Finding a target change in volume per atom within indium-doped crystals

Using r2SCAN in VASP, I calculate the change in volume per atom of 12 indium-doped crystals one at a time until one gives 1.03 % within 0.10 %. I list below the distance to the site's neighbours of each candidate, as known from earlier calculations.

```
candidate   crystal structure                      defect  mean distance to neighbours (Å)
NaCdSb                   Pnma  In-doped, cell of 24 atoms                            2.942
Si2GeSn                  Pmm2  In-doped, cell of 24 atoms                            2.734
TiMoCN                   P3m1  In-doped, cell of 36 atoms                            2.324
Si                   I4_1/amd  In-doped, cell of 48 atoms                            2.809
Mg5Te3Se2                R-3m  In-doped, cell of 30 atoms                            2.977
Al5AgWMo               P4/mmm  In-doped, cell of 32 atoms                            2.802
Mg3ZnO4                  P3m1  In-doped, cell of 32 atoms                            2.118
Hf3Si3N8                   C2  In-doped, cell of 28 atoms                            2.214
AlBiO3                    R3c  In-doped, cell of 40 atoms                            2.114
Mg2Cd2Te3S               Pmm2  In-doped, cell of 32 atoms                            2.915
ZnGeN2                   R-3m  In-doped, cell of 28 atoms                            2.256
ZnHgTeSe                  R3m  In-doped, cell of 28 atoms                            2.701
```

My choice was guided by earlier results for indium-doped crystals. In these, a larger distance to the site's neighbours mostly comes with a smaller change in volume per atom.

The first candidate is In-doped Al5AgWMo, with a change in volume per atom of 0.68 %. That is too low, so I take a crystal with a smaller distance to the site's neighbours next: In-doped ZnHgTeSe, with 2.701 Å. It gives 0.97 %. With this result, the search is complete. This is the crystal I was after.